# Determination of the biaxial strain in the (001) plane at which MgAg (CsCl type) reaches a specified density

At which biaxial strain in the (001) plane does the density of MgAg (CsCl type) come to 5.97 g/cm³, to within 0.01 g/cm³? Calculations with PW91 in GPAW are used to answer this. Calculations are available only at the following settings: -1.5, 0, +1.5 and +3 %.

A first calculation at +3 % returns 5.79 g/cm³. So far the result is too low. It is known that stretching a crystal usually lowers its density. The search therefore moves to 0 %, which yields 5.94 g/cm³.

Since the value approached the target without reaching it, the next setting, -1.5 %, lies further in the same direction. The result is 6.01 g/cm³. Although the target of 5.97 g/cm³ lies between the results for -1.5 % and 0 %, two adjacent settings, neither result is within the tolerance, and no further setting remains. Of the two, 0 % is closer, with 5.94 g/cm³. A linear estimate places the target at about -0.6 %.